**Finding a target electron affinity among films that contain zirconium**

Here is how I searched the 10 films that contain zirconium for one with an electron affinity of 1.45 eV, to within 0.10 eV. Each electron affinity was calculated separately with HSE06@PBE in GPAW. Before these calculations, the structures were relaxed with PBEsol.

For each candidate, the band gap is known from earlier calculations. Here they are:

| candidate | crystal structure | film | band gap (eV) |
|---|---|---|---|
| BaZrS3(001) | Pnma | 13.9 Å | 2.093 |
| MgZr2O5(001) | Cmcm | 10.4 Å | 5.322 |
| Zr3Si3Se4O8(001) | – | 8 Å, Se at the surface | 1.241 |
| Zr3Hf3S4O8(001) | – | 8 Å, S at the surface | 3.361 |
| Ba2ZrS4(100) | I4/mmm | 9.9 Å | 2.383 |
| Zr3S2O4(100) | – | 8 Å, S at the surface | 2.524 |
| ZrHfO4(100) | Pmmn | 8.9 Å | 4.872 |
| Zr3Si3H2N6F4(010) | – | 7 Å, H at the surface | 3.964 |
| Cs2ZrI6(111) | Fm-3m | 20.0 Å | 3.010 |
| Zr3Si3S4O8(001) | – | 8 Å, S at the surface | 2.419 |

The choice was guided by earlier results for films that contain zirconium, where those with a larger band gap mostly have a smaller electron affinity. My first choice was Zr3Si3Se4O8(001), and its electron affinity turned out to be 3.78 eV. Since the result was above the target, I moved to Zr3Si3H2N6F4(010), with a larger band gap of 3.964 eV, and got 2.43 eV. This was too high, which called for a larger band gap. I chose ZrHfO4(100) at 4.872 eV, and the result was 1.39 eV. That matches 1.45 eV, so this crystal is the one the search was after.